We searched 13 point defects in crystals that contain zinc for a crystal whose maximum gap near the Fermi level equals 0.423 eV to within 0.070 eV, calculating one candidate at a time with PBEsol in GPAW.

Earlier calculations had given the distance to the site's neighbours of every candidate. These values are collected in the following table.

```
candidate,crystal structure,defect,mean distance to neighbours (Å)
ZnO,zinc blende,12.5% Cl,2.3478
ZnCd3Se4,P-43m,"Ag-doped, cell of 32 atoms",2.5784
ZnCdTe2,P-4m2,6.25% Bi,2.7230
ZnSe,P6_3mc,"Li-doped, cell of 36 atoms",2.4652
Cu2ZnSnSe4,I-4,"Cd-doped, +2.4% biaxial strain in the (001) plane, cell of 32 atoms",2.6218
ZnGeP2,I-42d,"Sn-doped, cell of 32 atoms",2.5674
Zn2CdS3,P3m1,"In-doped, cell of 36 atoms",2.5377
ZnSiO3,R32,25% Al,1.9264
ZnCd2SeS2,Imm2,"P-doped, cell of 30 atoms",2.3973
MgZnO2,R-3m,"Al-doped, cell of 32 atoms",1.9819
Cu2ZnSnS4,I-4,"Cr-doped, cell of 32 atoms",2.2258
Zn3Cd2S5,R3m,"Cu-doped, cell of 30 atoms",2.2973
ZnAl4SnO8,C2/m,12.5% N,1.9207
```

Among point defects in crystals that contain zinc, earlier results showed that the maximum gap near the Fermi level was mostly smaller where the distance to the site's neighbours was larger, and candidates were chosen accordingly.

1. The search began with Cu-doped Zn3Cd2S5, which gave 1.160 eV.
2. The value was above the target. A crystal with a larger distance to the site's neighbours, Sn-doped ZnGeP2 at 2.5674 Å, was calculated next and yielded 0.445 eV.

This value agreed with the target of 0.423 eV within the tolerance, and the crystal was taken as the one sought.